The maximum gap near the Fermi level of point defects in crystals that contain germanium: looking for a match

One at a time, 11 point defects in crystals that contain germanium are examined with r2SCAN in VASP to find a crystal whose maximum gap near the Fermi level comes to 2.6 eV, within 0.1 eV. The table below lists the candidates together with their distance to the site's neighbours, as obtained in earlier calculations.

| candidate | crystal structure | defect | mean distance to neighbours (Å) |
|---|---|---|---|
| HfGeSn2O8 | Immm | In-doped, cell of 24 atoms | 2.137 |
| Si2Ge | C2/m | Bi-doped, cell of 24 atoms | 2.643 |
| GeO2 | Pbcn | H-doped, cell of 24 atoms | 1.996 |
| SiGe2 | Pm | As-doped, cell of 24 atoms | 2.463 |
| SiGe | P-6m2 | In-doped, cell of 36 atoms | 2.551 |
| TiSi2GeO8 | Immm | P-doped, cell of 36 atoms | 2.161 |
| Si3Ge5 | P3m1 | 5% Al | 2.434 |
| Si3GeO8 | Immm | Ga-doped, cell of 36 atoms | 1.919 |
| Si2GeSnO8 | Pm | 6.25% F | 2.035 |
| Cd2GeSn2O8 | C2/m | V-doped, cell of 26 atoms | 1.971 |
| Zr3GeO8 | I-42m | P-doped, cell of 24 atoms | 2.522 |

Previous results for point defects in crystals that contain germanium reveal that the distance to the site's neighbours and the maximum gap near the Fermi level tend to move in opposite directions, those with a larger distance to the site's neighbours mostly having a smaller maximum gap near the Fermi level. This helps to narrow the search.

The first candidate is P-doped TiSi2GeO8, whose maximum gap near the Fermi level comes out as 0.2 eV. Since the value is too low, the next candidate should have a smaller distance to the site's neighbours. Ga-doped Si3GeO8, with 1.919 Å, gives 4.6 eV. A linear estimate from the last two results gives a distance to the site's neighbours of about 2.029 Å. Si2GeSnO8 with 6.25% F is nearest among those left. Its distance to the site's neighbours is 2.035 Å, and it gives 2.6 eV. The result identifies this crystal as the one sought, which concludes the search.